Which of 15 crystals that contain titanium has a mean nearest-neighbour distance of 1.7860 Å, within 0.0100 Å? We calculated the mean nearest-neighbour distance one candidate at a time with SevenNet-0+D3(BJ) in SevenNet 0.13.0. The candidates and their known mean atomic mass are as follows.

| candidate | structure | mean atomic mass (u) |
|---|---|---|
| NaTi2BiO6 | P4/mmm | 42 |
| ZrTiPb2O6 | P4/mmm | 65 |
| ZrTiO4 | P2/c | 34 |
| PbTiO3 | Amm2 | 61 |
| Ti2SiGeO8 | Imm2 | 27 |
| BaCaTi2O6 | P4/mmm | 37 |
| ZrTiPb2O6 | P2_1/c | 65 |
| KLaTi2O6 | Pmm2 | 37 |
| Ba2ZrTiO6 | P4mm | 51 |
| Sc2TiSiO7 | Cm | 25 |
| TiO2 | P6_222 | 27 |
| HfTi2Pb3O9 | Cmmm | 69 |
| CaHfTiPbO6 | Pm | 57 |
| TiP2O6F2 | P-3m1 | 22 |
| Hf2TiO6 | P-3m1 | 56 |

Earlier results for crystals that contain titanium show that those with a higher mean atomic mass mostly have a larger mean nearest-neighbour distance, which guides the choice among these candidates.

The search began with ZrTiPb2O6 (P4/mmm), with a result of 2.1583 Å. The value is above the target, and the next candidate therefore has a lower mean atomic mass. For TiO2, with 27 u, the result is 1.8169 Å. A straight line through the last two results puts the target at a mean atomic mass of about 24 u. Of the remaining candidates, Sc2TiSiO7 (25 u) comes nearest, and it gives 1.7827 Å. This is within the tolerance, so the crystal sought has been found after three runs.